The aim is to find the pressure at which AgSbSe2 (P3m1) has a lattice parameter c of 5.850 Å, to within 0.020 Å. I use AM05 in VASP 6.6.1. Available settings: 0, 2, 4 and 6 GPa. Calculations at other settings are not possible.

At 0 GPa, the result is 6.159 Å.

Result so far: too high. It is known that pressure usually shortens the lattice parameters, which points to 2 GPa. That run gives 5.991 Å.

Fitting a straight line to the last two runs, I expect the target near 3.7 GPa. The run at 4 GPa, the nearest option, gives 5.855 Å.

The value is close enough to 5.850 Å, so I end the search after three runs.

For reference, I give the full list of runs in the order in which they were carried out.

```
pressure (GPa)  c (Å)
0               6.159
2               5.991
4               5.855
```